Among 15 crystals of three elements, the one with a minimum direct gap of 1.83 eV, within 0.20 eV, is sought. Candidates are calculated one after another with SCAN, using VASP 6.6.1. The structures used here had been relaxed previously with a separate method, PBE. The mean atomic mass of each candidate is already known and is listed below.

```
candidate         mean atomic mass (u)
Si4SnC5 (R3m)                       29
BiSbTe3 (Pmc2_1)                   143
Sc7InN8 (P2/m)                      34
GaSb3As4 (R3m)                      92
MgCO3 (Pnma)                        17
Ag2BrCl (Imma)                      83
AlIn3N4 (R3m)                       53
HfGe3O8 (Pmmm)                      44
ZnBeSe2 (I-42d)                     58
TaGaO4 (Cmc2_1)                     52
ScInO3 (R3c)                        42
Cd2P3Cl (C2/c)                      59
ZrGe3O8 (Pmmm)                      36
Sc2GaN3 (Immm)                      34
NaAlO2 (Pna2_1)                     20
```

For crystals of three elements, a higher mean atomic mass has in earlier results usually been accompanied by a smaller minimum direct gap. The next candidate was selected accordingly.

BiSbTe3 is calculated first and gives 0.63 eV.

This result is too low, so a crystal with a lower mean atomic mass is taken next: GaSb3As4, with 92 u. It gives 0.41 eV.

The result for GaSb3As4 moved away from the target, contrary to the rule of thumb, so the mean atomic mass does not alone determine the outcome. The search continues. To raise the result, a candidate with a lower mean atomic mass is selected: Cd2P3Cl (59 u), giving 1.88 eV.

As the result lies within the tolerance, the search ended with this crystal.